**A search over biaxial strain in the (11-20) plane for the wanted mean nearest-neighbour distance of MgAl2C2 (P-3m1)**

Take MgAl2C2 (P-3m1). We change its biaxial strain in the (11-20) plane until the mean nearest-neighbour distance is 2.0888 Å, within 0.0020 Å. The calculations are PET-OMat-S, done in UPET. There are runs at -2.4, -1.6, -0.8 and 0 %. Those are the only settings we can use.

The search begins at 0 %, which gives 2.1106 Å.

The value came out too high. What we know is that stretching a crystal usually moves its atoms apart. So −1.6 % is the sensible next step. It gives 2.0876 Å.

This is close enough to 2.0888 Å. We are done, after two runs.